At what pressure does the lattice parameter c of La2SnS2N2 (P-6m2) come to 11.91 Å, give or take 0.01 Å? This search answers the question with PBEsol calculations run in VASP. Runs are available at 0, 1, 2 and 3 GPa and at no other settings.

At 0 GPa, the starting point, the calculation yields 11.98 Å. The value obtained so far is too high. Since pressure usually shortens the lattice parameters, the next run uses 2 GPa, which gives 11.91 Å. With this result inside the tolerance, we stop after two runs.